A search of crystals of space group P-6m2 by density of states near the Fermi level

I used LDA in GPAW with local orbitals to find which of 15 crystals of space group P-6m2 reaches a density of states near the Fermi level of 0.76 states/eV per atom. The tolerance was 0.02 states/eV per atom, and each run covered one candidate. The structures were not relaxed with the method used here. That step was done with rev-vdW-DF2. This table lists the known mean atomic mass of every candidate.

| candidate | mean atomic mass (u) |
|---|---|
| ReWSe4 | 114.32 |
| NbReS4 | 67.89 |
| TaReSe2S2 | 98.20 |
| HfTaSe2S2 | 96.92 |
| TaFeTe4 | 124.53 |
| WBiI | 173.24 |
| BSbN2 | 40.15 |
| ReWS4 | 83.05 |
| ReWTe4 | 146.74 |
| TaFeSe4 | 92.11 |
| ScBN2 | 20.95 |
| BeIn2SiC2 | 48.46 |
| NbMoTe4 | 116.54 |
| VMoS4 | 45.86 |
| BeAg2SiC2 | 46.14 |

Earlier results tell us something about crystals of space group P-6m2. When the mean atomic mass is higher, the density of states near the Fermi level is mostly higher too. I relied on that.

The search began with BSbN2. That gives 0.45 states/eV per atom. That is too low. So the next candidate has a higher mean atomic mass: TaReSe2S2, at 98.20 u. It gives 0.77 states/eV per atom. That matches the target of 0.76 states/eV per atom. The search ends with this crystal, after two runs.